## A target minimum direct gap among crystals that contain germanium

The target is a minimum direct gap of 3.2 eV, with a tolerance of 0.1 eV. There are 11 crystals that contain germanium to choose from. Each minimum direct gap comes from an r2SCAN calculation in VASP.

For reference, the table gives the mean nearest-neighbour distance of all candidates. The numbers are from earlier calculations.

| candidate | mean nearest-neighbour distance (Å) |
|---|---|
| TlGeI3 (R3m) | 2.8911 |
| TlGeI3 (Cmcm) | 3.1044 |
| Zr3Ge3N8 (R3) | 1.8922 |
| SrGe2O5 (P-1) | 1.8667 |
| Si4Ge5Sn (I-4) | 2.4228 |
| Si3GeC4 (P3m1) | 1.8936 |
| Si5GeC6 (P3m1) | 1.8916 |
| Mg2GeO4 (I-42d) | 1.8292 |
| HfGeO4 (I4_1/a) | 1.8325 |
| SiGe7 (Amm2) | 2.4304 |
| SiGe3O8 (Cmmm) | 1.8280 |

Among crystals that contain germanium, a larger mean nearest-neighbour distance usually goes with a smaller minimum direct gap. The search uses this to pick the next candidate.

1. The first candidate is HfGeO4. Its minimum direct gap comes out as 5.1 eV.
2. The value exceeds the target. The search moves to a larger mean nearest-neighbour distance. Si4Ge5Sn has 2.4228 Å and gives 1.5 eV.
3. This lies below the target. Next is SrGe2O5, whose mean nearest-neighbour distance is smaller, at 1.8667 Å. Its result is 3.1 eV.

This crystal is the one that was searched for.